## Search over biaxial strain in the (0001) plane for the mean nearest-neighbour distance of Al2SeS (P-6m2)

The biaxial strain in the (0001) plane giving Al2SeS (P-6m2) a mean nearest-neighbour distance of 2.400 Å (within 0.002 Å) is sought. Each run uses PBE+D3(BJ) in GPAW. Runs are available only at -1.6, -0.8, 0, +0.8 and +1.6 %.

Start at 0 %. Result: 2.384 Å. +1.6 % was chosen next because stretching a crystal usually moves its atoms apart and the value so far is too low. It gives 2.400 Å. The result is close enough to 2.400 Å. Search ends.